# Finding the biaxial strain in the (11-20) plane that sets the volume per atom of YAgO2 (P6_3/mmc)

The target is a volume per atom of 15.849 Å³ for YAgO2 (P6_3/mmc), within 0.010 Å³. The setting to vary is the biaxial strain in the (11-20) plane. Each run uses PBEsol in VASP. The available settings are -1.5, -1, -0.5 and 0 %, and no others.

We begin at -1 % and get 15.947 Å³. At this point the value is too high. The next setting follows from a known fact: stretching a crystal usually gives it more volume. So we take -1.5 %. This gives 15.856 Å³. This is within the tolerance of the target value. We stop here after two runs.